**Finding the biaxial strain in the (001) plane at which ZrN (rock salt) reaches a chosen strain normal to the plane**

In this example we ask at which biaxial strain in the (001) plane the strain normal to the plane of ZrN (rock salt) reaches 0.641 %, within 0.100 %. We answer the question with calculations using LDA in CP2K. Only the settings -3, -1.5, +1.5 and +3 % are available for the calculations.

Our starting point is -3 %, which gives 1.206 %. The value so far is too high. We know that a crystal that is stretched in a plane usually gets thinner across it, so the next setting to try is -1.5 %. It gives 0.588 %. With this result the target is met within the tolerance. In total the search required two runs. Interpolation between the runs places the exact value of 0.641 % at about -1.63 %.